At which strain along [001] under uniaxial stress does the mean nearest-neighbour distance of Mg5ZnO6 (P2/m) reach 2.1092 Å, within 0.0007 Å? Calculations with PBE in GPAW 26.7.0 are used to find it. No settings other than -3.6, -2.4, -1.2 and 0 % can be run.

A first calculation at 0 % yields 2.1234 Å. Stretching a crystal usually moves its atoms apart. With the value too high, -2.4 % is the next setting, and it yields 2.1134 Å. The last two results, joined by a straight line, reach the target at about -3.4 %. At -3.6 %, the nearest available setting, the result is 2.1089 Å. That meets the target of 2.1092 Å. Search complete.